I want the pressure at which HfTi3Si4 (Pmmm) has a density of 6.298 g/cm³, to within 0.020 g/cm³. The runs are PBEsol calculations in VASP 6.6.1. Runs are possible at 0, 2.5, 5 and 7.5 GPa only, so I have to work with those points.

First run at 2.5 GPa: 6.186 g/cm³. Pressure raises the density. With the current value too low, that points me to 5 GPa, and the run there gives 6.287 g/cm³. The result matches the target of 6.298 g/cm³ closely enough, so I end the search.